We have been working through 10 crystals of space group P222_1 to find one with a density of 5.8 g/cm³, within 0.1 g/cm³, by calculating the density of each candidate in turn with PBEsol in VASP 6.6.1.

The table below gives the mean atomic mass of each candidate, which was known before the search began.

| candidate | mean atomic mass (u) |
|---|---|
| InTlAu2S4 | 105.2 |
| PC2N | 17.3 |
| ZrHfSiO6 | 43.8 |
| ZnBeTeSe | 70.2 |
| GaC2N | 26.9 |
| Mg4HfTiO8 | 32.3 |
| Sc2CuAgS4 | 48.7 |
| AlGaCu2Se4 | 67.5 |
| BC2N | 12.2 |
| GaInAu2S4 | 88.3 |

Earlier results for crystals of space group P222_1 show that those with a higher mean atomic mass mostly also have a higher density, and this was used to guide the choice of candidates.

The search opened with PC2N, which gave 3.8 g/cm³. With the value below the target, we moved to AlGaCu2Se4, whose mean atomic mass of 67.5 u is higher, and found 5.2 g/cm³. The last two results, joined by a straight line, suggest a mean atomic mass of about 89.0 u. The nearest remaining candidate is GaInAu2S4 (88.3 u), for which we found 6.6 g/cm³. From a linear estimate based on the last two results we expected the target near a mean atomic mass of 76.4 u, so we took ZnBeTeSe, the closest remaining candidate at 70.2 u, and obtained 5.3 g/cm³. After four runs, the search closes without finding the crystal it was looking for. The rule behind the search, applied to the results so far, calls for a mean atomic mass between 70.2 u and 88.3 u, but no candidate that remains untried lies within those bounds. Of the crystals computed, ZnBeTeSe came closest, with 5.3 g/cm³.